Target: a transverse speed of sound of 6.017 km/s within 0.080 km/s. Candidates: 10 crystals of space group Imma. Calculations: PET-MAD-S 1.6+D3(BJ), UPET, one at a time.

Known in advance, the mean atomic mass of every candidate:

| candidate | mean atomic mass (u) |
|---|---|
| LiBiI4 | 120.59 |
| ZnCdGeS4 | 54.09 |
| LiWAsO6 | 40.19 |
| Si2SnN4 | 32.99 |
| LiWBiO6 | 55.08 |
| LiMoBiO6 | 45.32 |
| ZrHfSi2S2 | 65.00 |
| HfSnS4 | 70.91 |
| LiBiTeO6 | 48.83 |
| ZnCdSiS4 | 47.73 |

Among crystals of space group Imma, a higher mean atomic mass has mostly gone with a lower transverse speed of sound in earlier results. The choice of candidate follows this trend. First, LiWAsO6. Result: 4.429 km/s. Too low. Next candidate, lower in mean atomic mass: Si2SnN4 (32.99 u), with 5.964 km/s. The result matches the target 6.017 km/s, so this is the crystal looked for. The search stops after two runs.